Using CP2K 2026.2 with PBE, we calculate the effective electron mass of one candidate at a time until one of the 14 crystals that contain tantalum comes within 0.030 mₑ of 1.169 mₑ.

For each candidate, the band gap is known from previous calculations. We list these values first.

<table>
<tr><th>candidate</th><th>structure</th><th>band gap (eV)</th></tr>
<tr><td>ZrTa2CdO8</td><td>Cm</td><td>3.20</td></tr>
<tr><td>Sr2TaGaO6</td><td>Fm-3m</td><td>4.06</td></tr>
<tr><td>TaAsO4</td><td>Pnna</td><td>2.72</td></tr>
<tr><td>TaInO4</td><td>Cmmm</td><td>2.43</td></tr>
<tr><td>TaNbTl6O8</td><td>Amm2</td><td>1.11</td></tr>
<tr><td>TaInGe2O6</td><td>P4/mmm</td><td>0.85</td></tr>
<tr><td>Sr2TaAlO6</td><td>P4/mmm</td><td>1.10</td></tr>
<tr><td>LaTaGe2O8</td><td>I-4m2</td><td>2.90</td></tr>
<tr><td>MgTa2SnO8</td><td>Amm2</td><td>2.27</td></tr>
<tr><td>TaGaO4</td><td>Pmc2_1</td><td>2.91</td></tr>
<tr><td>Li2TaNbO6</td><td>R-3</td><td>2.78</td></tr>
<tr><td>BaCaYTaO6</td><td>F-43m</td><td>3.42</td></tr>
<tr><td>TaNbSb2O10</td><td>P1</td><td>1.70</td></tr>
<tr><td>Ca2ScTaO6</td><td>Pmm2</td><td>2.91</td></tr>
</table>

Among crystals that contain tantalum, a larger band gap has mostly gone with a larger effective electron mass in earlier results. This tells us where to look first.

We start with TaNbSb2O10. Its effective electron mass is 0.661 mₑ.

The result is below the target, so the next candidate should have a larger band gap. We take BaCaYTaO6, whose band gap is 3.42 eV, and get 0.600 mₑ.

The result for BaCaYTaO6 moved away from the target, against the rule of thumb. So band gap is not all that counts, and we carry on with the search. Since we are below the target, we move to a larger band gap. The candidate is Sr2TaGaO6 (4.06 eV), and it gives 1.142 mₑ.

So this crystal fits the target within the tolerance, and we stop here.